Dependence of the maximum zone-centre phonon frequency without LO shift of HfN (NiAs type) on pressure

The aim is to find the pressure at which the maximum zone-centre phonon frequency without LO shift of HfN (NiAs type) reaches 664.5 cm⁻¹, within 3.0 cm⁻¹. Calculations with PBE in CP2K are used to answer this. Runs can be carried out at 0, 5, 10 and 15 GPa, and at no other settings.

A first calculation is made at 0 GPa and gives 645.6 cm⁻¹.

Because the opening run at the extreme end of the range already produced a value below the target, the search could move in one direction only. At 10 GPa the result was 681.0 cm⁻¹.

From a straight line through the latest two points, the target is expected at about 5.3 GPa. The next run therefore uses 5 GPa, the closest available setting, and yields 663.8 cm⁻¹.

Since the target of 664.5 cm⁻¹ is met within the tolerance, the search stops here.